A transverse speed of sound of 2.5 km/s, within 0.1 km/s, was sought among 13 crystals of the NiAs type by calculating one candidate at a time with r2SCAN in the unnamed code.

For each candidate, the mean nearest-neighbour distance is known from previous calculations and is shown in the table below.

```
candidate	mean nearest-neighbour distance (Å)
MgTe	2.97
ZrTe	2.93
PtSb	2.77
NiSb	2.58
AuPb	2.91
ZrN	2.29
NbC	2.24
TiAl	2.84
SiPb	2.94
SrO	2.57
NbAs	2.64
NiS	2.36
MoAs	2.55
```

Earlier results for crystals of the NiAs type show that those with a larger mean nearest-neighbour distance mostly have a lower transverse speed of sound. This relation was used to guide the choice of candidates.

First, AuPb was calculated, yielding a transverse speed of sound of 1.1 km/s. Too low a result led to the choice of a crystal with a smaller mean nearest-neighbour distance, namely NiSb (2.58 Å), which yielded 2.6 km/s. This crystal was therefore identified as the one sought, after two runs.